The biaxial strain in the (100) plane required for a target strain normal to the plane in ZrP2S6 (Fdd2)

At which biaxial strain in the (100) plane does ZrP2S6 (Fdd2) attain a strain normal to the plane of 2.5 %, to within 0.2 %? This was determined from PET-MAD-S 1.6 calculations performed with UPET. Calculations are available only at the following settings: -2.4, -1.2, +1.2 and +2.4 %.

We began at -1.2 %, which yields 1.3 %. It is known that a crystal that is stretched in a plane usually gets thinner across it. As the value so far was too low, the search moved to -2.4 %, where the result was 2.5 %. The tolerance is thus satisfied, and the search terminates after two runs.